**Finding the biaxial strain in the (0001) plane that gives TaVSe4 (P-6m2) a chosen maximum atomic spin moment**

The aim here is to find the biaxial strain in the (0001) plane at which TaVSe4 (P-6m2) has a maximum atomic spin moment of 1.139 μB, within 0.007 μB. The maximum atomic spin moment was calculated with PBEsol in CP2K 2026.2. Before these calculations, the structures were relaxed with a different method, PBE+D3(BJ). The setting can take only the values -1.6, -0.8, 0, +0.8 and +1.6 %, and no other values were available for the calculations.

The first run, at +0.8 %, gives 1.109 μB. The result is too low, but with only one point the direction of change is unknown. A second run at 0 % gives 1.080 μB. The linear estimate based on the last two runs is about +1.63 %. At +1.6 %, the nearest setting available, the result is 1.137 μB. With 1.137 μB at +1.6 %, the target is met, after three runs.